We have 12 crystals that contain nitrogen. We want one with an effective hole mass of 0.308 mₑ, give or take 0.040 mₑ. Each candidate is calculated in turn with r2SCAN in the unnamed plane-wave code. For each candidate, earlier calculations provide the band gap. These values are collected below.

```
candidate      structure  band gap (eV)
LaHfNO2             Imma            2.7
Sc3AlInN5            R3m            1.3
ZnGa2SnN4          I-42m            1.1
YSc2N3              C2/m            0.4
ScGa2BN4            P3m1            2.5
Cd2SiGeN4            I-4            1.7
Zn4SiGe3N8            P1            2.4
Ca6BiSbN2          Fm-3m            0.7
YAl2GaN4          I4/mmm            2.3
Y3ScAl4In4N12       P3m1            2.0
CsCN                Amm2            4.7
ScAl2In3N6          P31m            1.7
```

Earlier results on crystals that contain nitrogen help here. Where the band gap is larger, the effective hole mass is mostly larger. The next candidate is chosen on this basis.

First candidate: Y3ScAl4In4N12, with an effective hole mass of 0.726 mₑ.

Above the target, so we move to a smaller band gap. ZnGa2SnN4 (1.1 eV) yields 0.283 mₑ.

This is the crystal we were looking for. Its result matches the target, 0.308 mₑ.